## Search for a target Fermi velocity among crystals that contain rhenium

Among 16 crystals that contain rhenium, a crystal is sought whose Fermi velocity equals 3.3 ×10⁵ m/s, within 0.2 ×10⁵ m/s. Each candidate is calculated in turn with PBEsol in GPAW.

Earlier calculations give the mean nearest-neighbour distance of each candidate, as listed below.

| candidate | structure | mean nearest-neighbour distance (Å) |
|---|---|---|
| TaRe2 | I4/mmm | 2.718 |
| Ru2ReSi | Heusler | 2.600 |
| GaAgRe2 | P4/mmm | 2.634 |
| Re2Pb | I4/mmm | 2.705 |
| GaAuRe2 | P4/mmm | 2.643 |
| Fe2ReSi | Heusler | 2.481 |
| AlFeRe2 | Pmmm | 2.522 |
| GaCo2Re | Heusler | 2.522 |
| GaCuRe2 | P4/mmm | 2.576 |
| GaHgRe2 | P4/mmm | 2.659 |
| Re2Si | I4/mmm | 2.550 |
| PtReSb | half-Heusler | 2.664 |
| Ni2ReSi | Heusler | 2.486 |
| ReW | Cmmm | 2.692 |
| ReW3 | P2/m | 2.707 |
| NbRe3 | Cmmm | 2.679 |

Among crystals that contain rhenium, a larger mean nearest-neighbour distance has mostly gone with a higher Fermi velocity in earlier results. The choice of candidate follows this.

Calculation begins with GaAgRe2, which gives 4.5 ×10⁵ m/s.

This is too high, so a crystal with a smaller mean nearest-neighbour distance comes next: GaCuRe2, whose mean nearest-neighbour distance is 2.576 Å. It gives 4.8 ×10⁵ m/s.

For GaCuRe2, the result departs from the target instead of approaching it, so the mean nearest-neighbour distance alone does not decide the outcome. The search goes on. Because the last result is too high, Ni2ReSi is chosen next for its smaller mean nearest-neighbour distance, 2.486 Å. It yields 2.5 ×10⁵ m/s.

This is too low, so a crystal with a larger mean nearest-neighbour distance comes next: AlFeRe2, whose mean nearest-neighbour distance is 2.522 Å. It gives 3.4 ×10⁵ m/s.

With this value inside the tolerance, the search is complete after four runs.